I looked for one of 12 crystals that contain gallium with a band gap of 0.8 eV within 0.1 eV, calculating the candidates one by one with vdW-DF-C09 in SIESTA. Earlier calculations already give us the volume per atom for every candidate, listed here:

```
candidate     structure  volume per atom (Å³)
GaSe           P6_3/mmc                24.428
Ga2O3            P3_121                12.993
GaBP2              P3m1                16.006
Ga2In2AsN3          R3m                16.428
Y2GaInO6          P-3m1                14.162
GaSb        zinc blende                29.339
Al2GaInO6            Cm                10.898
Ga4N              Pm-3m                16.531
Al2GaInN4          Pmm2                12.575
GaBAs2              R3m                18.437
GaInCu2O4         P-3m1                12.472
GaBi        zinc blende                32.597
```

Within crystals that contain gallium, earlier results point to a smaller band gap for those with a larger volume per atom in most cases, so I used that as a guide. I started with GaBi, which came out at 0.0 eV. The value falls short, which calls for a smaller volume per atom. GaSe, with 24.428 Å³, gave 0.8 eV. This crystal fits the target, so no further candidates needed checking.